# Strain along [11-20] under uniaxial stress and the volume per atom of GeBi2Sb2Te7 (P-3m1)

This search looked for the strain along [11-20] under uniaxial stress that brought the volume per atom of GeBi2Sb2Te7 (P-3m1) to 31.364 Å³, within 0.040 Å³, using LDA calculations in CP2K. The settings open to the runs were limited to -3, -1.5, 0, +1.5 and +3 %.

The starting point was 0 %, where the value came out as 31.018 Å³. At this point the result was too low. It is known that stretching a crystal usually gives it more volume, so the search moved to +3 %. This gave 31.364 Å³. Since this lay within the tolerance, the search was complete.